The question for TaNbCo5Ru (Pmm2) is at which pressure its density reaches 11.39 g/cm³, within 0.02 g/cm³. We answer it with r2SCAN calculations in VASP. We cannot choose the setting freely, because runs are possible only at 0, 2.5, 5 and 7.5 GPa.

Our first run is at 7.5 GPa. It gives 11.70 g/cm³.

Our current result is too high. We know from physics that pressure raises the density. This points to 2.5 GPa as the next setting, and the calculation gives 11.50 g/cm³.

Drawing a straight line through the last two results, we expect the target near −0.2 GPa. We run the closest available setting, 0 GPa, and obtain 11.39 g/cm³.

This result is close enough to the target of 11.39 g/cm³, and the search stops after three runs.